This section seeks the pressure at which InNiAu2Sn (P3m1) attains a volume per atom of 19.137 Å³, to within 0.040 Å³, using PET-MAD-S 1.6 as implemented in UPET. Calculations are available only at 0, 1.5, 3 and 4.5 GPa, so the answer can be given only in terms of these settings.

At 0 GPa, the initial run produces 19.770 Å³. The value obtained so far is too high, and since pressure lowers the volume per atom, the next run was placed at 3 GPa, which gave 19.141 Å³. With this value inside the tolerance, the search is complete, having taken two runs in total.